Task: find the pressure at which Hg2BrN (R3m) has a lattice parameter c of 21.558 Å ± 0.050 Å, using PBE+D3(BJ) in the unnamed plane-wave code. Runs can be done only at 0, 2, 4 and 8 GPa.

We start at 0 GPa and obtain 21.964 Å. The current result is too high. Because pressure usually shortens the lattice parameters, the step goes to 4 GPa. It gives 21.271 Å. A linear estimate based on the last two runs gives about 2.3 GPa. The closest setting available is 2 GPa, with 21.544 Å. The result is close enough to 21.558 Å, and the search ends here.